The target is a volume per atom of 14.367 Å³ for Ba2SnPbO6 (P4/mmm), with an accepted deviation of 0.030 Å³. The required biaxial strain in the (100) plane is found from a series of PET-MAD-S 1.6 calculations in UPET. Runs are restricted to the settings -3, -2, -1 and 0 %.

The initial setting is 0 %, for which the calculation gives 14.992 Å³. The next setting is -2 %, since the value so far is too high and stretching a crystal usually gives it more volume. The run with -2 % returns 14.562 Å³. The last two runs are joined by a straight line, which meets the target at roughly -2.9 %. A run at -3 %, the nearest available setting, yields 14.357 Å³. This is within the tolerance around the target of 14.367 Å³, and the search is ended after three runs.